## Search for the biaxial strain in the (001) plane that gives SiGeSn (Cm) the wanted in-plane stress

Using tblite 0.8.0 with GFN1-xTB, a series of runs for SiGeSn (Cm) was made to locate the biaxial strain in the (001) plane that gives an in-plane stress of 1.470 GPa to within 0.200 GPa. Only the settings -1.6, -0.8, +0.8 and +1.6 % were accessible in the calculations.

The first run, at −0.8 %, gives −0.822 GPa. Given that more stretching needs more tensile stress, and that the value so far is too low, the next setting is +0.8 %. It gives 0.780 GPa. Joining the last two runs by a straight line gives an estimate of about +1.49 %, and the closest setting that can be used, +1.6 %, gives 1.558 GPa. The result meets the target of 1.470 GPa within the tolerance, which ends the search.